## Lattice parameter a of MgZnSe2 (R3m) as a function of share of Se replaced by P

Target: a lattice parameter a of 4.0406 Å for MgZnSe2 (R3m), to within 0.0050 Å. Variable: share of Se replaced by P. Calculations: PBEsol, VASP 6.6.1. Calculations are available only at 0, 7.14, 12.5 and 25 %.

The first run, at 7.14 %, gives 4.0629 Å. This is too high. The direction of the dependence is not yet known, so a second run is made at 25 %. It gives 3.9936 Å. By a linear estimate from the two latest runs, the target lies at about 12.9 %. The run is made at 12.5 %, the nearest possible setting, and gives 4.0436 Å. This is within the tolerance of the target, and the search ends.